This section determines the strain along [0001] under uniaxial stress at which the Fermi velocity of TiMoC (P3m1) equals 2.13 ×10⁵ m/s to within 0.01 ×10⁵ m/s, using PBEsol calculations in GPAW. Calculations can be carried out only at -0.5, 0, +0.5 and +1 %.

The search begins at 0 %, where the value is 2.08 ×10⁵ m/s. The first result lies below the target, but the direction in which to proceed cannot be inferred from one run. At +1 %, the value is 1.99 ×10⁵ m/s. A straight line through the last two runs reaches the target at about −0.56 %. The nearest available setting, −0.5 %, gives 2.13 ×10⁵ m/s. This value meets the target of 2.13 ×10⁵ m/s within the tolerance, and no further run is needed.